One candidate at a time, the electronic permittivity of 10 crystals of three elements is calculated with PBEsol in Quantum ESPRESSO 7.5 until one comes to 2.360 within 0.200.

Earlier calculations supply the minimum direct gap for the candidates, tabulated here.

```
candidate	minimum direct gap (eV)
Si3SnO8 (Cmmm)	3.37
SrCdF4 (R-3m)	4.47
RbZnF3 (cubic perovskite)	5.16
BaHF (half-Heusler)	3.71
NbTl3Se4 (I-43m)	1.85
YInN2 (P-4m2)	1.45
Mg3H3N (Pm-3m)	3.49
CaTiO3 (cubic perovskite)	2.34
NaNO3 (R-3c)	3.33
Mg2GeO4 (spinel)	3.24
```

Earlier results for crystals of three elements show that those with a larger minimum direct gap mostly have a lower electronic permittivity, which guides the choice.

The first candidate is Mg2GeO4, with an electronic permittivity of 3.433. As the value is above the target, BaHF is chosen next for its larger minimum direct gap of 3.71 eV. It yields 2.958. A linear estimate from the last two results places the target near a minimum direct gap of 4.30 eV. The closest remaining candidate is SrCdF4, at 4.47 eV, which gives 2.572. By a linear estimate, the target corresponds to a minimum direct gap of about 4.89 eV. Of the remaining candidates, RbZnF3 is closest at 5.16 eV. Its result is 2.551. This crystal is the one sought, and the search ends.